Among 15 crystals of 5 elements, a crystal with a band gap of 4.1 eV, within 0.1 eV, is sought. Candidates are calculated one after the other with PBE in VASP 6.6.1. The mean nearest-neighbour distance of each candidate, as known from earlier calculations, is listed in the following table.

| candidate | mean nearest-neighbour distance (Å) |
|---|---|
| Ga2In2SbAs2P (C2) | 2.512 |
| Sc2AlGaIn2N6 (Pmm2) | 2.163 |
| Ba2CaZr2HfO9 (Amm2) | 2.199 |
| BiSb3PClO4 (Cm) | 2.318 |
| Zn2Cd2Te2SeS (Pmm2) | 2.558 |
| Ti2TaNbAl4Ru8 (I4/mmm) | 2.652 |
| MgSn3PbTe2Se3 (Cm) | 2.882 |
| BaTiSnPbO6 (Aem2) | 2.063 |
| Fe2CoNi2Pd2Pt (Pmmm) | 2.591 |
| ZrHfTi3W3Si8 (Pmm2) | 2.624 |
| Sr4Ti2NbSnO12 (I4/mmm) | 2.161 |
| KSrCO3F (P-6m2) | 1.850 |
| NaLi2ZrCuSe4 (P-42m) | 2.603 |
| NaSc2AgTe2Se2 (P4/mmm) | 2.865 |
| CaHfTiPbO6 (P-42_1m) | 2.112 |

The selection is guided by a trend seen in earlier results for crystals of 5 elements: where the mean nearest-neighbour distance is larger, the band gap is mostly smaller.

A first calculation was made for NaSc2AgTe2Se2, giving 0.0 eV.

The value is too low. The search moves to a smaller mean nearest-neighbour distance. For BaTiSnPbO6, with 2.063 Å, the result is 2.8 eV.

Since the result was too low, KSrCO3F was chosen next for its smaller mean nearest-neighbour distance of 1.850 Å. A value of 4.1 eV was obtained.

The target of 4.1 eV is met by this crystal, so the search is ended here.